We searched 14 crystals that contain molybdenum for one with a density of 13.77 g/cm³ (within 0.30 g/cm³). Candidates were calculated one after another with PBEsol in VASP. The mean atomic mass was already known for every candidate and is listed below.

```
candidate	structure	mean atomic mass (u)
VW3MoC4N	Cm	76.0
Re3Mo	I4/mmm	163.6
MgMoN2	P6_3/mmc	37.1
K3Mo2Br10O	I4/mmm	70.3
RhRu3W2Mo2	Pm	120.7
TiNbMo2N4	Pmmm	48.6
Ta4WMoC6	P3m1	89.6
HfTi2MoO8	Imm2	41.5
ZrMoCS	P3m1	57.8
NiRu2Mo	P-6m2	89.2
WMoO6	Cmcm	47.0
BaSrMo2O6	Fm-3m	51.3
TaMo2SbN2	P4mm	87.1
Hf2MoN3	P-3m1	82.5
```

Earlier results had shown that, for crystals that contain molybdenum, the mean atomic mass and density mostly rise together, a higher mean atomic mass going with a higher density. This informed the choice.

First calculated was HfTi2MoO8, with a density of 6.23 g/cm³.

Too low. The next candidate, Ta4WMoC6, had a higher mean atomic mass of 89.6 u and came out at 13.91 g/cm³.

So this was the crystal in question, found after two runs.